You wanted to know what biaxial strain in the (0001) plane brings the mean nearest-neighbour distance of Mg4TeSe3 (R3m) to 2.608 Å, give or take 0.001 Å. I ran PBE calculations in VASP to find out. I should mention that I'm limited to -3, -2, -1 and 0 %, and runs at any other setting aren't possible.

At 0 %, the starting point, the result was 2.617 Å. Because stretching a crystal usually moves its atoms apart, a value that is too high tells you which side of the range to search. I therefore went to −1 % and got 2.612 Å. A linear estimate from the last two points puts the target at roughly −1.8 %, so the next run was at −2 %, the closest available setting, giving 2.608 Å. That falls within the tolerance, so no further runs were needed.